Among 10 crystals of space group P3m1 that contain selenium, we seek a crystal whose effective hole mass equals 0.540 mₑ to within 0.010 mₑ. Candidates are calculated one after the other with r2SCAN, using VASP. Structural relaxation preceded the calculations and was carried out with PBEsol. From earlier calculations, the minimum direct gap of the candidates is as follows.

```
candidate     minimum direct gap (eV)
Zn3Cd3SeS5                      1.774
Mg2Cd4Te3Se3                    0.968
Zn4TeSe3                        1.117
Mg2Zn4Te3Se3                    1.231
Be3Cd3SeS5                      2.186
Mg8SeS7                         3.448
CdPbTeSe                        1.782
Cd2PbSeS2                       1.730
LaScSe3                         1.835
Pb2SeS                          1.442
```

Earlier results for crystals of space group P3m1 that contain selenium show that those with a larger minimum direct gap mostly have a larger effective hole mass. This guides the choice of the next candidate. The search begins with Pb2SeS. Its effective hole mass is 0.260 mₑ. Too low a result calls for a larger minimum direct gap. The candidate Be3Cd3SeS5, at 2.186 eV, gives 0.641 mₑ. The last two results, connected by a straight line, point to a minimum direct gap of about 1.989 eV. The next candidate is therefore LaScSe3, whose minimum direct gap of 1.835 eV is closest. Its result is 0.509 mₑ. The three runs made did not yield the wanted crystal. Its minimum direct gap is expected to lie between 1.835 eV and 2.186 eV, an estimate based on the results so far and on the rule that directed the search. Every untried candidate lies outside this interval. The closest value obtained was 0.509 mₑ, for LaScSe3.